**Finding a crystal of the required minimum optical phonon frequency among crystals of space group P-3m1**

Runs with PET-OMAD-S in UPET 0.3.1 are made on 10 crystals of space group P-3m1, one candidate at a time, to find one with a minimum optical phonon frequency of 142 cm⁻¹ to within 3 cm⁻¹.

From earlier work, the volume per atom of each candidate is as follows.

\begin{tabular}{lr}
\hline
candidate & volume per atom (Å³) \\
\hline
WMoC2 & 10.32 \\
Al2CuPd & 15.74 \\
CaAl2Si2 & 20.61 \\
Si3C & 14.52 \\
Zr2MoN3 & 11.09 \\
ZnAl2 & 15.57 \\
TiTa5C6 & 10.78 \\
SrSi2Sn2 & 25.59 \\
TiNb2N3 & 10.10 \\
GaIn2Te3 & 27.50 \\
\hline
\end{tabular}

Earlier results for crystals of space group P-3m1 show that those with a larger volume per atom mostly have a lower minimum optical phonon frequency, which guides the choice here.

Starting with CaAl2Si2: 120 cm⁻¹. Too low. Moving to a smaller volume per atom, we try Al2CuPd (15.74 Å³), which gives 141 cm⁻¹. This is the crystal we were looking for, so the search stops here.